**On the pressure required for a given lattice parameter a of TaMoC2 (R-3m)**

The aim is to find the pressure at which the lattice parameter a of TaMoC2 (R-3m) equals 3.116 Å, within a tolerance of 0.001 Å. The calculations use PBE in Quantum ESPRESSO 7.5. The set of settings at which calculations were possible is limited to 0, 3, 6 and 9 GPa.

At 3 GPa, the initial run yields 3.125 Å. At this stage the result is too high. It is known that pressure usually shortens the lattice parameters, and the search therefore moves to 6 GPa. This setting gives 3.116 Å. With 3.116 Å at 6 GPa, the target of 3.116 Å is reached within the tolerance after two runs in total.